This section reports on a search among 11 crystals of space group P4mm for one with a band gap of 3.416 eV, with a tolerance of 0.200 eV. Each candidate is calculated in turn with HSE06 in the unnamed plane-wave code. Structural relaxation had been carried out in advance with PBEsol, and the resulting geometries were used as given. The table below gives the known mean atomic mass for every candidate.

| candidate | mean atomic mass (u) |
|---|---|
| KLaTaInO6 | 56.98 |
| Cu2AgPt | 107.51 |
| HfTiPb2O6 | 73.68 |
| Ba2ZrTiO6 | 50.97 |
| CaTiO3 | 27.19 |
| ZrTi2Pb3O9 | 63.50 |
| Cd2Co3Ni3N2 | 60.57 |
| FeSbO3 | 45.12 |
| SrTiO3 | 36.70 |
| KLaScTaO6 | 49.99 |
| AlGaCu2Rh2Ru2 | 78.97 |

Earlier results for crystals of space group P4mm show that those with a higher mean atomic mass mostly have a smaller band gap, and this guides the choice of candidates. The search started from Cu2AgPt, for which the calculated band gap is 0.000 eV. The result lies below the target. Accordingly, Cd2Co3Ni3N2 was selected, whose mean atomic mass of 60.57 u is lower. Its calculation yielded 0.000 eV. The last result is too low, so a crystal with a lower mean atomic mass was taken next: CaTiO3, with a mean atomic mass of 27.19 u. It gave 3.783 eV. Joining the last two results by a straight line gives a mean atomic mass of about 30.43 u for the target. Among those left, SrTiO3 (36.70 u) is nearest, and its result was 3.360 eV. This crystal meets the requirement, and the search is accordingly closed.